To establish the biaxial strain in the (100) plane at which the volume per atom of YSc2GaN4 (I4/mmm) equaled 11.369 Å³ to within 0.020 Å³, a series of PBEsol calculations was run in Quantum ESPRESSO. Only the settings -3, -2, -1 and 0 % were available for the calculations.

The starting point was -3 %, with a result of 11.216 Å³. It is known that stretching a crystal usually gives it more volume. As the current value was too low, -1 % was tried next and yielded 11.519 Å³. A straight line through the last two runs reached the target at about -2.0 %. The nearest available setting, -2 %, gave 11.367 Å³. With this value within the tolerance, the search ended.